For NbWSi4 (Amm2), the aim is a density of 7.275 g/cm³ within 0.008 g/cm³. The biaxial strain in the (010) plane is varied, and each setting is calculated with PBE in GPAW. The calculations are restricted to the following settings: 0, +0.75, +1.5 and +2.25 %.

Starting at 0 %, we obtain 7.435 g/cm³. Because stretching a crystal usually lowers its density, a result that is too high tells us which side of the range to try next. We therefore choose +1.5 % and obtain 7.321 g/cm³. Based on a linear estimate through the last two runs, the target should lie at about +2.11 %. At +2.25 %, the nearest available setting, the result is 7.275 g/cm³. This is within the tolerance, and the search ends with three runs in total.

The table below lists all runs described above, in the order in which they were made.

\begin{tabular}{lr}
\hline
strain (\%) & density (g/cm³) \\
\hline
0 & 7.435 \\
1.5 & 7.321 \\
2.25 & 7.275 \\
\hline
\end{tabular}